### Finding the biaxial strain in the (11-20) plane for a target band gap in Zn5CdSeS5 (P3m1)

This search concerns Zn5CdSeS5 (P3m1) and its band gap. The target is 2.23 eV, with a tolerance of 0.01 eV. The setting to vary is the biaxial strain in the (11-20) plane, and the runs use HSE06@PBE in GPAW. The crystal structures had been relaxed beforehand with a different method, PBE. The only settings that can be computed are -2, -1, 0, +1 and +2 %.

We begin with a run at 0 %. This gives 2.20 eV.

The result is below the target. A single run gives no direction. So a second run follows at -1 %, and it gives 2.23 eV.

This value is close enough to 2.23 eV. The search ends after two runs.